**Screening crystals that contain sodium by formation energy**

This search runs through 9 crystals that contain sodium one by one. It stops at a formation energy of -0.44 eV/atom, within 0.07 eV/atom. All calculations use MACE-MPA-0 in MACE 0.3.16.

Known values of the mean nearest-neighbour distance, from earlier calculations, are as follows:

```
candidate     structure  mean nearest-neighbour distance (Å)
NaCu4S3O           P3m1                                2.185
Na2S           P6_3/mmc                                2.849
K3Ba2NaSn2O8         P1                                2.305
NaTaGeO5           C2/c                                1.892
Na5In3O4           Cmmm                                2.268
NaTaO2         P6_3/mmc                                2.211
Na3Sb          P6_3/mmc                                3.121
NaLiSb2Se4         Pmm2                                2.794
Na6CuAgO4           R-3                                2.120
```

Earlier results cover crystals that contain sodium. In these, the formation energy is mostly higher where the mean nearest-neighbour distance is larger. The search uses this as a guide. First up: NaTaO2, with a calculated formation energy of -2.24 eV/atom. Too low. Na2S, with a larger mean nearest-neighbour distance of 2.849 Å, comes next. It yields -0.98 eV/atom. This undershoots. The search turns to Na3Sb, whose mean nearest-neighbour distance is larger at 3.121 Å. The result is -0.43 eV/atom. This is the crystal that was looked for. The search took three runs.